**Selection of a crystal by substitution energy from cadmium-doped crystals**

Among 10 cadmium-doped crystals, one with a substitution energy of 7.7 eV, within 0.2 eV, is sought. The substitution energy is calculated for one candidate after another with PBEsol in VASP.

Values of the distance to the site's neighbours, obtained in earlier calculations, are given for each candidate in the following table.

\begin{tabular}{lrrr}
\hline
candidate & crystal structure & defect & mean distance to neighbours (Å) \\
\hline
GaAlN2 & R3m & Cd-doped, cell of 28 atoms & 2.18 \\
Ga5In3N8 & P3m1 & Cd-doped, cell of 48 atoms & 2.22 \\
InPd & R-3m & Cd-doped, cell of 32 atoms & 2.94 \\
Al2Ga3InN6 & P-4m2 & Cd-doped, cell of 48 atoms & 2.19 \\
ScAlGa2O6 & R3 & Cd-doped, cell of 40 atoms & 2.21 \\
YScGaN3 & P3m1 & Cd-doped, cell of 24 atoms & 2.33 \\
MgZnTe2 & P-4m2 & Cd-doped, cell of 32 atoms & 2.81 \\
Al2SiO5 & P-1 & Cd-doped, cell of 32 atoms & 2.16 \\
AlB2 & P6/mmm & Cd-doped, cell of 24 atoms & 2.48 \\
GeSb2Te4 & R-3m & Cd-doped, cell of 28 atoms & 2.99 \\
\hline
\end{tabular}

Among cadmium-doped crystals, a lower substitution energy is mostly seen where the distance to the site's neighbours is larger, according to earlier results. This guides the selection. As the first candidate, Cd-doped GaAlN2 is calculated, and its substitution energy comes out as 5.6 eV. The result falls short of the target, and a candidate with a smaller distance to the site's neighbours is therefore chosen, namely Cd-doped Al2SiO5 (2.16 Å). It yields 7.7 eV. This crystal matches the target of 7.7 eV, and the search is stopped.